### Finding the biaxial strain in the (001) plane at which In3AsP2 (Pmm2) reaches a target strain normal to the plane

The target for In3AsP2 (Pmm2) is a strain normal to the plane of -2.179 %, within 0.200 %. The setting to find is the biaxial strain in the (001) plane, and r2SCAN calculations in VASP are used for it. The choice is limited to -2, -1, +1 and +2 %. Settings in between can't be run.

At +1 %, the result is -1.112 %.

So far the result is too high. We know that a crystal that is stretched in a plane usually gets thinner across it. That points to +2 %, which gives -2.232 %. Good enough. The search is finished.